Locating a wanted Debye temperature among crystals that contain niobium

This section searches 10 crystals that contain niobium for one whose Debye temperature is 343.5 K, within 20.0 K. Each candidate is calculated in turn with PET-OMAD-S in UPET. The table below collects the volume per atom of the candidates, as found in earlier calculations.

```
candidate,structure,volume per atom (Å³)
TiNbRu6,P4/mmm,14.0
NbV4Si3,I4/mcm,13.4
Li3NbTe3S,R3m,31.7
HfNbSiC,R3m,14.5
Nb2Ag,Fmmm,17.2
NbN,WC type,10.7
TaNbP2,Pm,17.5
Zr3NbC4,Pm-3m,12.2
TaNbN2,C2,10.7
NbMo3,Fm-3m,15.8
```

Since earlier results for crystals that contain niobium show that those with a larger volume per atom mostly have a lower Debye temperature, the volume per atom of each candidate offered a guide to where its Debye temperature would lie.

Nb2Ag is calculated first. Its Debye temperature is 269.3 K. With the value too low, a candidate with a smaller volume per atom follows. HfNbSiC, whose volume per atom is 14.5 Å³, gives 347.6 K. This matches the target of 343.5 K, so the search stops with this crystal.